For MoSi2 (I4/mmm), the pressure is varied until the mean nearest-neighbour distance is within 0.0010 Å of 2.5796 Å. The runs use PBEsol in VASP 6.6.1. The available settings are limited to 0, 3, 6 and 12 GPa.

At 0 GPa, the first calculation gives 2.5872 Å. The next run uses 6 GPa and gives 2.5716 Å. It was chosen because the value so far is too high and pressure usually brings the atoms closer together. The last two runs define a straight line that meets the target at about 2.9 GPa. Running at the nearest available setting, 3 GPa, gives 2.5792 Å. This is within the tolerance, and the search ends here.

For reference, all runs are tabulated below in the order of execution.

| pressure (GPa) | mean nearest-neighbour distance (Å) |
|---|---|
| 0 | 2.5872 |
| 6 | 2.5716 |
| 3 | 2.5792 |